In this section I look among 14 crystals that contain palladium for one whose density is 13.18 g/cm³, to within 0.30 g/cm³. Each candidate was calculated in turn with PBE, using the unnamed plane-wave code.

The table below gives the mean atomic mass of every candidate, which was known before the search began.

| candidate | structure | mean atomic mass (u) |
|---|---|---|
| Mn3Pd3AsP2 | P-62m | 69 |
| Ba2PdO3 | Immm | 72 |
| In4Co6AgPd | Pmm2 | 86 |
| GaPd3Pb2 | R-3m | 134 |
| Li2PdO2 | C2/m | 30 |
| Nb2Pd3Se8 | Pbam | 87 |
| In2AgAu6Pd | P3m1 | 163 |
| Fe5Co2Pd3 | P4/mmm | 72 |
| In4Co5NiAgPd | Pmm2 | 86 |
| Ag5PdSn2 | Pmm2 | 110 |
| CoPd | P3m1 | 83 |
| SrLaPd4Ge4 | Pmmn | 94 |
| Nb2Pd3Te8 | Pbam | 117 |
| Au3Pd | Cu3Au type | 174 |

To choose among the candidates, I rely on a trend seen in earlier results for crystals that contain palladium: where the mean atomic mass is higher, the density is mostly higher as well.

The first candidate is CoPd, with a density of 10.26 g/cm³.

As the value is too low, I went on to Nb2Pd3Te8, whose mean atomic mass of 117 u is higher. The calculation gives 6.75 g/cm³.

Against the tendency I had assumed, Nb2Pd3Te8 moves the value away from the target. This shows that the mean atomic mass does not determine everything. The search continues. As the value is too low, I went on to In2AgAu6Pd, whose mean atomic mass of 163 u is higher. The calculation gives 13.05 g/cm³.

This crystal is the one sought, and three runs were enough to find it.